# Cu3PtSn4 (P2/m): adjusting biaxial strain in the (010) plane to reach a required in-plane stress

In this example, runs with PET-OMat-S in UPET 0.3.1 are made at different settings of biaxial strain in the (010) plane until the in-plane stress of Cu3PtSn4 (P2/m) lies within 0.20 GPa of 1.08 GPa. For this question, the available settings are -2, -1, +1 and +2 % only.

The search starts at -2 %. The result there is -2.49 GPa. The value so far is too low. Since more stretching needs more tensile stress, the next setting is -1 %, which gives -1.16 GPa. The last two results, joined by a straight line, meet the target at about +0.7 %. At +1 %, the available setting closest to this, the result is 1.03 GPa. This agrees with the target of 1.08 GPa to within the tolerance, which ends the search after three runs.